# Locating the pressure at which Ti2GeC (P6_3/mmc) attains a target change in volume per atom

This search seeks the pressure for which Ti2GeC (P6_3/mmc) has a change in volume per atom of −3.13 %, with a tolerance of 0.20 %. Each run is an LDA calculation performed in Quantum ESPRESSO. Calculations are available only at the following settings: 3, 6, 9 and 12 GPa.

At 3 GPa, the initial calculation yields −1.60 %.

The first run lay at the limit of the available settings, and its value is too high. Of the settings left, 9 GPa is taken next. The result is −4.44 %.

A linear estimate from the last two runs places the target near 6.2 GPa. The closest setting available is 6 GPa, which yields −3.07 %.

This value satisfies the tolerance, and the search therefore ends.